# Determination of the biaxial strain in the (0001) plane at which AlN (wurtzite) attains a prescribed minimum direct gap

The task is to find the biaxial strain in the (0001) plane at which the minimum direct gap of AlN (wurtzite) reaches 6.0 eV, within 0.1 eV. This is answered by calculations with G0W0@PBE in VASP. All calculations use crystal structures that had previously been relaxed with PBEsol. A run may be performed at each of the settings -1, 0, +1 and +2 %, but at no other setting.

The initial calculation at 0 % yields 5.8 eV. The value is too low, and with only one run the direction is undetermined. The second run, at -1 %, gives 6.0 eV. This is within the tolerance, and the search ends here.